At what biaxial strain in the (0001) plane does the density of TaNb3N4 (P-6m2) come to 9.80 g/cm³? A result within 0.02 g/cm³ is accepted, and each run is made with PET-OMAD-S in UPET. Only a limited set of settings is available for the calculations, namely -0.75, 0, +0.75 and +1.5 %.

The first run, at +0.75 %, gives 9.92 g/cm³.
It is known that stretching a crystal usually lowers its density. With the current value too high, the setting is therefore moved to +1.5 %, and 9.81 g/cm³ is obtained.
The result agrees with the target within the tolerance, so the search is stopped after two runs.